Out of 12 crystals that contain hafnium, one with a transverse speed of sound of 3.1 km/s is wanted, within 0.1 km/s. The transverse speed of sound of each candidate is calculated separately, with PET-MAD-S 1.6 in UPET 0.3.1.

Below is a table of the candidates and their known mean atomic mass.

| candidate | structure | mean atomic mass (u) |
|---|---|---|
| MgHf3N4 | Pm-3m | 76.98 |
| HfSi3Pb2N8 | C2 | 56.37 |
| Hf2Te3Se | Pm | 136.46 |
| ZrHfTi2N4 | I-4m2 | 52.68 |
| HfAgGe | I4/mmm | 119.66 |
| HfTiAl4 | F-43m | 55.71 |
| HfTiWMoSi4 | Pmm2 | 77.31 |
| HfSi4C5 | Cm | 35.09 |
| HfTiW2O8 | Pmmm | 60.17 |
| Hf2V2CN3 | C2/m | 64.11 |
| Zr2HfTiN4 | C2/m | 58.10 |
| Hf8C5 | R-3m | 114.46 |

In earlier results for crystals that contain hafnium, the mean atomic mass and the transverse speed of sound mostly move in opposite directions, so that a higher mean atomic mass tends to mean a lower transverse speed of sound. The candidates are picked with this in mind.

The search begins with MgHf3N4. Its transverse speed of sound is 3.9 km/s. The result is above the target. We therefore move to a crystal with a higher mean atomic mass, namely Hf8C5 (114.46 u), which gives 3.1 km/s. This crystal meets the requirement, and the search ends here.